Which of the films that contain aluminium has the electron affinity we want

Among 14 films that contain aluminium, we want the one that reaches an electron affinity of 0.936 eV, within 0.100 eV. We compute the electron affinity with PBE0@PBE in GPAW 26.7.0, one crystal after another. We take the crystal structures as relaxed beforehand with PBEsol, and compute everything here on top of them.

We know the band gap of every candidate from earlier calculations. The table shows them.

```
candidate        crystal structure    film  band gap (eV)
Al4N3F3(100)                    C2   4.1 Å            2.4
Al6Sb3AsP2(010)                 Cm  18.6 Å            1.6
AlSb(10-10)               wurtzite  15.0 Å            2.2
AlIn2SbP2(100)                Imm2  10.5 Å            2.0
Al2AsP(11-20)                  R3m   9.9 Å            2.1
AlGa2AsP2(010)                  Cm   3.9 Å            3.3
AlAs(11-20)               wurtzite   8.0 Å            3.0
Li4TaAlO6(010)                Amm2   5.2 Å            5.9
Al2S3(0001)                   R-3c  10.9 Å            2.9
Al2SbAs(11-20)                P3m1   6.3 Å            1.8
AlTlAsP(11-20)                P3m1   4.1 Å            3.1
AlP(10-10)                wurtzite  10.0 Å            3.2
Li3Al2GaO6(100)               C2/m   4.3 Å            4.7
TaAlO4(010)                   Pbcn   5.6 Å            7.1
```

Among films that contain aluminium, a larger band gap mostly goes with a smaller electron affinity, judging by earlier results. That guides our choice here.

We try AlIn2SbP2(100) first and find 3.673 eV. That is too high, so we pick a crystal with a larger band gap: Li4TaAlO6(010), at 5.9 eV, which gives 0.931 eV. Here we find it: this is the crystal we are after.